**Screening of crystals that contain magnesium for Debye temperature**

Which of 11 crystals that contain magnesium has a Debye temperature of 339.67 K, to within 8.00 K? To answer this, the Debye temperature is calculated for individual candidates in turn, using MACE-MPA-0 in MACE.

The table below lists the volume per atom of each candidate, as known from earlier calculations.

```
candidate    structure  volume per atom (Å³)
Mg2Zn2CdS5        Imm2                 22.53
MgZnCu2O4         Pmmm                  9.73
Li4Mg2SiSn        Cmm2                 17.64
Mg2Zn2HgO5         R3m                 13.35
Mg6TeSe4S         P3m1                 27.60
Mg6ZnCdSe8        C2/m                 21.05
Mg4CdHgAs4          Pm                 22.42
MgGeSn2O6           R3                 12.65
MgCu2SiSe3S         Cm                 21.67
Mg3CdO4          Pm-3m                 10.95
MgGePN            P3m1                 16.75
```

Previous results for crystals that contain magnesium suggest that a larger volume per atom is mostly accompanied by a lower Debye temperature. The next candidate is chosen on this basis.

Starting with Li4Mg2SiSn, the calculation yields a Debye temperature of 399.02 K.

To lower the result, the next crystal has a larger volume per atom: MgCu2SiSe3S, at 21.67 Å³. Its calculation gives 269.64 K.

The linear estimate based on the last two results corresponds to a volume per atom of approximately 19.49 Å³. The next candidate is therefore Mg6ZnCdSe8, with 21.05 Å³, which gives 332.20 K.

This crystal meets the target of 339.67 K within the tolerance and is the one sought.